Using PBEsol+D3(BJ) in SIESTA 5.4.2, we calculated the maximum zone-centre phonon frequency without LO shift for one candidate at a time in order to find which of 12 crystals of two elements reaches 156 cm⁻¹ within 10 cm⁻¹.

Earlier calculations provide the mean nearest-neighbour distance of each candidate. These are collected in the following table.

```
candidate,structure,mean nearest-neighbour distance (Å)
Bi3Sb,R3m,3.036
InN,wurtzite,2.161
Mg2Si,antifluorite,2.722
HgSe,zinc blende,2.659
ZnSe,zinc blende,2.437
ZnTe,wurtzite,2.623
KF,rock salt,2.613
GaSb,wurtzite,2.630
ZnO,zinc blende,1.960
CdTe,zinc blende,2.784
AlAs,wurtzite,2.450
GaAs,zinc blende,2.443
```

The selection relied on a trend seen in earlier results for crystals of two elements, in which a larger mean nearest-neighbour distance usually accompanies a lower maximum zone-centre phonon frequency without LO shift.

The search started with InN, yielding 560 cm⁻¹.

To lower the value, a candidate with a larger mean nearest-neighbour distance was selected. Bi3Sb, with 3.036 Å, gave 133 cm⁻¹.

With the result below the target, the search moved to Mg2Si, whose mean nearest-neighbour distance is smaller at 2.722 Å, and obtained 304 cm⁻¹.

Since the value was too high, CdTe was calculated next, its mean nearest-neighbour distance of 2.784 Å being larger. The result was 157 cm⁻¹.

As the value lies within the tolerance, this is the crystal sought, found after four runs.